Which number of layers gives AuBr (P4_2/ncm) the band gap we want?

At which number of layers does the band gap of AuBr (P4_2/ncm) reach 2.04 eV, within 0.02 eV? I answer this with r2SCAN+D3(BJ) calculations in VASP. For this exercise, runs are possible at 1, 2, 3 and 4 layers only.

I begin with 4 layers, which yields 1.92 eV. Because the first setting was already the last one available in its direction, a value that is too low leaves me with one side to search. I pick 2 layers and obtain 2.05 eV. The result lies within the tolerance, so I am done after two runs.